Finding the share of Ag replaced by Au that gives Ag (fcc) a target lattice parameter a

The target is a lattice parameter a of 4.0630 Å for Ag (fcc), with a tolerance of 0.0020 Å. We vary the share of Ag replaced by Au and compute each setting with PBEsol in the unnamed plane-wave code. We restrict the calculations to the settings 0, 25, 50, 75 and 100 %, since the setup admits no others.

We begin with a run at 75 %. It gives 4.0715 Å.

This is too high, and one run does not show which way to go, so we make a second run at 100 %. It gives 4.0829 Å.

A linear estimate from the last two runs places the target near 56 %. We run at 50 %, the closest setting available, and obtain 4.0627 Å.

The result meets the target of 4.0630 Å within the tolerance, so the search stops here.